For WMo3Te8 (Imm2), we search for the biaxial strain in the (010) plane that gives a density of 8.196 g/cm³ within 0.020 g/cm³, calculating each setting with rev-vdW-DF2 in VASP. Keep in mind that calculations are available only at -0.75, 0, +0.75 and +1.5 %, so the answer has to be one of these settings.

A first run at −0.75 % gives 8.231 g/cm³. So far the result is too high. Recall that stretching a crystal usually lowers its density. Following that, we try +0.75 % next and obtain 8.049 g/cm³. Since −0.75 % and +0.75 % bracket the target, the next run is at 0 %, in between. We obtain 8.139 g/cm³. We have run out of settings. The results for −0.75 % and 0 %, two neighbours in the list, bracket the target of 8.196 g/cm³, but each misses it by more than the tolerance allows. The nearer one is −0.75 % with 8.231 g/cm³. Linear interpolation between the two suggests a value of about −0.46 % would hit the target.